## Solution: choosing among sheets that contain sulfur by effective hole mass

Problem: which of 12 sheets that contain sulfur has an effective hole mass of 3.383 mₑ, to within 0.100 mₑ? We calculate the effective hole mass with r2SCAN+rVV10 in VASP 6.6.1, one candidate at a time. We did not relax the structures again, since they had already been relaxed with r2SCAN+D3(BJ).

Previous calculations have already given the minimum direct gap of all candidates, summarised below.

| candidate | form | minimum direct gap (eV) |
|---|---|---|
| Ga4SeS3 | 2 layers | 2.37 |
| PtSn2S6 | single layer | 2.22 |
| Mo2SeS3 | 2 layers | 1.71 |
| In4Se3S | 2 layers | 1.58 |
| Hf2Sn2Se5S3 | single layer | 1.64 |
| WSeS | single layer | 1.83 |
| LuBiS2O | single layer | 0.98 |
| W2SeS3 | 2 layers | 1.82 |
| WS2 | 2 layers | 1.94 |
| WMo3S8 | 2 layers | 1.76 |
| Hf2Se3S | single layer | 1.07 |
| InS | 2 layers | 1.87 |

For sheets that contain sulfur, earlier results suggest a simple rule: a larger minimum direct gap usually means a larger effective hole mass. We let this rule steer the search.

Our first candidate, InS, gives 4.593 mₑ. The value exceeds the target. Next is In4Se3S, with a smaller minimum direct gap, namely 1.58 eV. The calculation gives 3.382 mₑ. So this is the crystal we were looking for.